The question is this. At what biaxial strain in the (11-20) plane does the minimum direct gap of AlGaO3 (R3m) reach 4.786 eV, within 0.010 eV? We answer it with HSE06@PBE calculations in GPAW. The structures were relaxed beforehand with PBEsol. Calculations can be run at -1.6, -0.8, 0, +0.8 and +1.6 %, and at no other setting.

A first calculation at 0 % gives 4.684 eV. This falls short of the target. One result alone does not show the direction, so the next run is at -0.8 %. It returns 4.736 eV. A linear estimate from the last two points puts the target near -1.57 %. We run at -1.6 %, the closest setting on offer, and get 4.780 eV. This meets the target of 4.786 eV. We stop here.